Target mean nearest-neighbour distance for NbAl3 (I4/mmm): a search over the biaxial strain in the (001) plane

At which biaxial strain in the (001) plane does the mean nearest-neighbour distance of NbAl3 (I4/mmm) come to 2.735 Å, within 0.003 Å? I answered this with calculations using PBEsol in CP2K 2026.2. Only 0, +0.75, +1.5 and +2.25 % can be used as settings.

The first run, at +1.5 %, gives 2.753 Å. The value so far is too high. Since stretching a crystal usually moves its atoms apart, I moved to +0.75 %, which gave 2.733 Å. This falls within the tolerance, which ends the search after two runs.